# Searching among crystals that contain oxygen for a given bulk modulus

Among 8 crystals that contain oxygen, one with a bulk modulus of 151.66 GPa, within 2.00 GPa, is sought. Candidates are calculated one at a time with MACE-MPA-0 in MACE. Known values of volume per atom from earlier calculations:

| candidate | volume per atom (Å³) |
|---|---|
| Lu2Si3O9 (P6_3/mcm) | 13.047 |
| MgCo5O6 (Cm) | 12.357 |
| GaIn3Cu4O8 (P2/m) | 13.621 |
| BaSnSO6 (F-43m) | 12.886 |
| Al4CdCuO8 (F-43m) | 10.332 |
| Ba2MoPbO6 (P4/mmm) | 15.986 |
| Ba3ZnP2O (P4/mmm) | 31.125 |
| Be3HgO4 (I-42m) | 9.243 |

The choice is guided by earlier results for crystals that contain oxygen: where the volume per atom is larger, values of bulk modulus are mostly lower.

1. First comes Ba2MoPbO6, which gives 96.07 GPa.
2. The value is too low, so Be3HgO4 is tried next for its smaller volume per atom of 9.243 Å³. It gives 152.40 GPa.

Being close enough to 151.66 GPa, this crystal ends the search.